**Tuning the maximum zone-centre phonon frequency without LO shift of LaGaO3 (R-3c) by strain along [1-100] under uniaxial stress**

At which strain along [1-100] under uniaxial stress does LaGaO3 (R-3c) reach a maximum zone-centre phonon frequency without LO shift of 679.2 cm⁻¹, within 1.0 cm⁻¹? We answer this with PBEsol calculations in the unnamed code. The available settings are 0, +1.2, +2.4 and +3.6 %, and runs are limited to these.

Starting at +1.2 %, the calculation yields 692.2 cm⁻¹.

Too high so far. To find the right direction, a second run at +3.6 % is made, giving 679.9 cm⁻¹.

This lies within the tolerance of the target, so the search ends after two runs.